We want to find the biaxial strain in the (100) plane at which Si3Ge5Sn2 (I-4m2) has a volume per atom of 24.4 Å³, to within 0.1 Å³, using PBEsol in VASP 6.6.1. Because runs can only be done at -1.5, 0, +1.5 and +3 %, the question has to be settled at one of these settings.

Starting from 0 %, the result is 23.9 Å³.

Our current value is too low. Physics points the way here: stretching a crystal usually gives it more volume. Following that, we moved to +1.5 % and obtained 24.4 Å³.

With that, the result sits within the tolerance of the target, and the search closes after two runs.